### Matching a desired net spin moment per atom across crystals that contain iron

We seek, among 12 crystals that contain iron, a crystal whose net spin moment per atom equals 1.4 μB to within 0.1 μB, calculating the net spin moment per atom of each candidate in turn with VASP using PBE.

The volume per atom of each candidate is known from earlier calculations and is listed in the following table.

```
candidate    structure  volume per atom (Å³)
CrFeSi          P2_1/m                  11.8
Hf2Fe3Si      P6_3/mmc                  14.1
Mn8Fe7Ni         Pm-3m                  11.3
Ta2GaFe3      P6_3/mmc                  13.6
FeCo3            P-3m1                  11.1
In2Fe21P6        Fm-3m                  12.3
Nb9Fe2Co2Si     I4/mcm                  15.7
ZrFe2WSi2           Pm                  13.8
FeCo2            P-6m2                  11.1
Fe3Pt3SbAs2      P-62m                  15.7
CsIn9Fe2          Cmmm                  25.5
MnFeCoSi           I-4                  11.9
```

Since earlier results for crystals that contain iron show that those with a larger volume per atom mostly have a smaller net spin moment per atom, the volume per atom of each candidate offered a guide to where its net spin moment per atom would lie.

Beginning with Fe3Pt3SbAs2, one obtains a net spin moment per atom of 0.9 μB.

Because the last value is too low, Ta2GaFe3 is chosen next for its smaller volume per atom of 13.6 Å³, yielding 0.8 μB.

The value for Ta2GaFe3 departs from the target rather than approaching it, a reminder that the volume per atom is not the only factor involved. As the result falls short of the target, the search turns to a crystal with a smaller volume per atom, namely FeCo3 (11.1 Å³), and obtains 1.8 μB.

A straight line through the last two points indicates a volume per atom of about 12.1 Å³, and MnFeCoSi, whose volume per atom of 11.9 Å³ is the nearest among the rest, returns 1.5 μB.

The crystal thus satisfies the requirement, and the search concluded after four runs.